To find the pressure at which Al2B2PN3 (Pmm2) has a band gap of 1.573 eV within 0.009 eV, runs at several settings are calculated with rev-vdW-DF2 in VASP. Calculations are available only at 0, 0.5, 1 and 2 GPa.

The first run, at 0.5 GPa, gives 1.546 eV.

This is below the target. One run does not show which way to go, so a second run is made at 0 GPa. It gives 1.570 eV.

That is close enough to the target of 1.573 eV, and the search stops here.